Which of 12 crystals that contain silicon has a minimum direct gap of 5.9 eV, within 0.1 eV? The minimum direct gap was calculated with r2SCAN+rVV10 in VASP, one candidate at a time. Be aware that the structures were not relaxed with the same method. The relaxation was done earlier with PBE. Below are the candidates with their mean atomic mass, a property known in advance.

| candidate | structure | mean atomic mass (u) |
|---|---|---|
| Si7Ge5 | P3m1 | 46.6 |
| Si13Ge3 | Pm | 36.4 |
| TiSiO4 | C222_1 | 23.3 |
| ZrSiO4 | Cmmm | 30.6 |
| Si2Ge | P-3m1 | 42.9 |
| SiGeSn2O8 | Pm | 38.8 |
| CdCu2SiTe4 | I-42m | 97.2 |
| SiGe | I-4m2 | 50.4 |
| Si4Ge | R-3m | 37.0 |
| SiGeO4 | Cmmm | 27.5 |
| SiO2 | rutile | 20.0 |
| Li4SiGeS6 | Cm | 26.7 |

For crystals that contain silicon, previous calculations suggest a simple rule: where the mean atomic mass is higher, the minimum direct gap is mostly smaller. The next candidate is picked accordingly.

The search begins with Si7Ge5, which gives 1.0 eV.

That is too low, so a crystal with a lower mean atomic mass comes next: SiO2, with a mean atomic mass of 20.0 u. It gives 5.9 eV.

This crystal is the one we were looking for, so the search stops here.